Among 10 crystals of three elements, one with a maximum zone-centre phonon frequency without LO shift of 578.6 cm⁻¹, within 20.0 cm⁻¹, is wanted. Calculations with PBEsol in VASP 6.6.1 treat one candidate at a time.

The following table gives the volume per atom of the candidates. The values come from earlier calculations.

```
candidate,structure,volume per atom (Å³)
ScAsO4,I4_1/amd,11.60
Mg2Sc6C,Fm-3m,21.28
CuPdSn2,P-3m1,19.01
TiAgPd2,Heusler,15.25
BaPd2P2,P4/mmm,19.93
SrAg2Se2,P-3m1,23.75
Cu4I3Cl,Cm,24.32
BaAgBi,P6_3/mmc,31.92
ScInN2,Cmmm,11.91
SrAu2Si2,I4/mmm,19.39
```

Among crystals of three elements, a larger volume per atom has in earlier results mostly gone together with a lower maximum zone-centre phonon frequency without LO shift. The search draws on this tendency.

We begin with CuPdSn2, which gives 220.8 cm⁻¹. Too low a result points to a crystal with a smaller volume per atom. The choice is ScAsO4, with 11.60 Å³. It yields 883.7 cm⁻¹. The straight line through the previous two results points to a volume per atom of about 15.01 Å³. The nearest candidate left is TiAgPd2, whose volume per atom is 15.25 Å³. The result is 199.3 cm⁻¹. Through the two latest results we draw a straight line, which meets the target near a volume per atom of 13.23 Å³. We take ScInN2, with 11.91 Å³, and obtain 570.5 cm⁻¹. This lies within the tolerance. This crystal is the one that was sought.